# Which crystal to pick among crystals that contain rhenium for a target density of states near the Fermi level

Using SCAN in VASP, the density of states near the Fermi level was calculated for one candidate at a time, to find which of 16 crystals that contain rhenium reaches 0.368 states/eV per atom, within 0.020 states/eV per atom. Be aware that the structures were not relaxed with the same method. The relaxation was done earlier with PBEsol.

For each candidate the mean atomic mass is already known. It is listed here.

| candidate | structure | mean atomic mass (u) |
|---|---|---|
| Ca2ReWO6 | Fm-3m | 55 |
| VRe3 | Cmmm | 152 |
| Ba2ReWO6 | Fm-3m | 74 |
| Y2Re4SiGeC2 | Amm2 | 105 |
| Mn2ReSnC | P4/mmm | 85 |
| ReWPb2O6 | Fm-3m | 88 |
| ReSi | P2_13 | 107 |
| Y2Re4GeSnC2 | Amm2 | 114 |
| AlRe2B2 | Cmmm | 84 |
| Y2GaRe4GeC2 | Amm2 | 109 |
| Pt2Re2SnSb | R3m | 167 |
| Re3B | Cmcm | 142 |
| Re7W | Pmmm | 186 |
| Sr2ReWO6 | Fm-3m | 64 |
| ZnAlRe2 | P4/mmm | 116 |
| Mn3In2Re3C2 | P-4m2 | 98 |

Within crystals that contain rhenium, the mean atomic mass and the density of states near the Fermi level have mostly risen together in earlier results: a higher mean atomic mass, a higher density of states near the Fermi level. That helps decide where to look. A first calculation for Sr2ReWO6 yields a density of states near the Fermi level of 0.319 states/eV per atom. Too low, so we looked for a higher mean atomic mass. The choice is Ba2ReWO6, whose mean atomic mass is 74 u, and the result is 0.349 states/eV per atom. This crystal meets the target of 0.368 states/eV per atom and is the one we wanted. The search took two runs.